Goal: an effective hole mass of 1.6 mₑ, within 0.1 mₑ, among 13 crystals that contain sulfur. One candidate per run, calculated with LDA in CP2K 2026.2. Before these calculations, each structure was relaxed with PBE. Earlier calculations give the minimum direct gap of each candidate:

```
candidate           minimum direct gap (eV)
In2SeS (Pmn2_1)                        1.30
ZnS (R3m)                              1.75
Ga2S3 (Cc)                             1.43
ZnS (P6_3mc)                           1.73
Zn2Cd4Se3S3 (P3m1)                     0.32
K3SbS4 (Cmc2_1)                        1.93
BiSbTe2S (C2/m)                        0.34
Ge2Sn2Te3S (Cm)                        0.51
Ge5Te3SeS (Cm)                         0.65
InBiTeS2 (Imm2)                        1.26
Zn4TeSeS2 (Cm)                         0.71
MgPbSeS (R3m)                          0.92
Na2Bi2TeS3 (Cm)                        1.10
```

In earlier results on crystals that contain sulfur, minimum direct gaps and effective hole masses mostly rise together, a larger minimum direct gap going with a larger effective hole mass. The search relies on this. Run 1: Ge5Te3SeS, giving 0.3 mₑ. Too low. A candidate with a larger minimum direct gap is next, K3SbS4 (1.93 eV), which gives 1.6 mₑ. This crystal is the one sought, and the search ends.